We search 12 crystals of 5 elements for a band gap of 2.601 eV, within 0.100 eV, with one PBEsol calculation in SIESTA per candidate. All crystal structures were relaxed beforehand with PBE. The mean atomic mass of each candidate is already known:

```
candidate,structure,mean atomic mass (u)
SrLiLaTi3O9,P3m1,34.7
NaLi3Nb2Sb2O12,R3,33.3
InFeCo4NiSb,R3m,73.4
BaSrHfTiO6,F-43m,54.7
Al4Ga4SiGe3O20,P1,29.8
Ca3Zn6BiAs3P2,P31m,67.2
Mn2FeCo2Ni2Cu,P4mm,58.1
Fe2CoNi2Pd2Pt,Pmmm,87.0
Ta2Nb2TeC2S,Pmn2_1,91.4
Mg2Zn2Ge3SnO12,R3,35.4
BaSrTiRuO6,P4_2/mmc,47.0
SrLiLaNb3O9,P3m1,43.7
```

Earlier results for crystals of 5 elements show that those with a higher mean atomic mass mostly have a smaller band gap, which guides the choice. BaSrTiRuO6 comes first and gives 0.000 eV. A lower mean atomic mass should raise the result, so Al4Ga4SiGe3O20 (29.8 u) is calculated next, giving 2.949 eV. The straight line through the last two results reaches the target near a mean atomic mass of 31.8 u. The nearest candidate left is NaLi3Nb2Sb2O12 (33.3 u), with 2.360 eV. The search stopped without a match. A mean atomic mass between 29.8 u and 33.3 u would be expected from the results and the guiding rule, but no candidate left to try falls in that range. The value closest to it was 2.360 eV, obtained for NaLi3Nb2Sb2O12.